We looked among 8 crystals that contain indium for one whose density of states near the Fermi level came to 0.567 states/eV per atom, within 0.010 states/eV per atom, calculating one candidate after another with LDA in Elk 10.4.9. The structures used here had first been relaxed with PBE+D3(BJ).

Before the search, the mean atomic mass was on hand for all candidates:

```
candidate           mean atomic mass (u)
In2Te3 (R-3m)                        122
InS (zinc blende)                     73
InSe (NiAs type)                      97
InSe (zinc blende)                    97
VInP2Br2 (P-6m2)                      65
InSe (rock salt)                      97
InTe (rock salt)                     121
InAuSeS (P3m1)                       106
```

For crystals that contain indium, earlier results suggested that a higher mean atomic mass usually meant a lower density of states near the Fermi level, so the search followed that lead.

First came InSe (NiAs type), and its density of states near the Fermi level turned out to be 0.323 states/eV per atom. The result fell short, so a crystal with a lower mean atomic mass came next. VInP2Br2, at 65 u, gave 0.573 states/eV per atom. The calculation for VInP2Br2 gave 0.573 states/eV per atom, within the tolerance, so the search ended there after two runs.